Question: at which share of Ga replaced by In does the lattice parameter a of GaP (wurtzite) reach 4.1999 Å, within 0.0200 Å? Calculations with PBE in VASP answer it. Calculations can be done at 0, 33.3, 50, 83.3 and 100 % and at no other settings.

The search starts at 0 %, which gives 3.8798 Å. The opening run took the outermost setting and fell short of the target. This leaves a single direction open. Moving to 50 % gives 4.0411 Å. Drawing a straight line through the last two results puts the target near 99 %. The closest available setting is 100 %, which gives 4.2058 Å. With this result inside the tolerance, the search is complete.

In order of execution, the runs described above were:

| share replaced (%) | a (Å) |
|---|---|
| 0 | 3.8798 |
| 50 | 4.0411 |
| 100 | 4.2058 |